# Selecting films with (100) faces that contain arsenic by their electron affinity

We sought the crystal among 9 films with (100) faces that contain arsenic whose electron affinity is 4.231 eV, within 0.040 eV. The electron affinity was calculated for one candidate at a time with LDA in SIESTA 5.4.2. Structural relaxation was carried out earlier with a separate method, PBEsol.

The band gap of each candidate is known from earlier calculations and is listed below.

```
candidate        crystal structure   film  band gap (eV)
Ga4InAs5(100)                  I-4  9.1 Å          0.857
In5SbAs4(100)                I-4m2  6.6 Å          0.190
Ga2AsCl(100)                Pmn2_1  8.0 Å          1.228
Al5As4P(100)                 I-4m2  6.0 Å          0.243
AlGaInAs3(100)                Imm2  6.2 Å          0.156
Al2InSbAs2(100)               Imm2  8.4 Å          0.944
In3AsN2(100)                  Imm2  7.5 Å          0.635
AlGa4As3P2(100)              I-4m2  5.9 Å          0.190
Ga3AsN2(100)                  Imm2  5.1 Å          0.932
```

The search is guided by a trend seen in earlier results for films with (100) faces that contain arsenic. In these, a larger band gap is mostly accompanied by a smaller electron affinity. The first candidate was AlGaInAs3(100), with an electron affinity of 4.944 eV. To lower the result, the next candidate needed a larger band gap. Ga4InAs5(100), with 0.857 eV, gave 4.244 eV. It is therefore the crystal that was looked for. The search required two runs.